The question addressed here is what shear strain between [001] and [100] gives Al3Sb2P (I-4m2) a c-axis lattice thermal conductivity at 300 K of 24.3 W/(m K), to within 0.1 W/(m K). Each step is a calculation with PET-MAD-S 1.6+D3(BJ), carried out in UPET 0.3.1. The available settings are limited to 0, +1.12, +2.25 and +3.38 %.

The search begins at +3.38 %, which yields 21.6 W/(m K). An undershoot at the very first run, which used the outermost setting, leaves a single direction open. Moving one step in that direction, to +2.25 %, gives 22.1 W/(m K). That moved towards the target without reaching it. Going further, to +1.12 %, yields 22.2 W/(m K). The direction was correct but the step too short. A run at 0 % returns 24.3 W/(m K). That lies close enough to 24.3 W/(m K), and the search stops after four runs.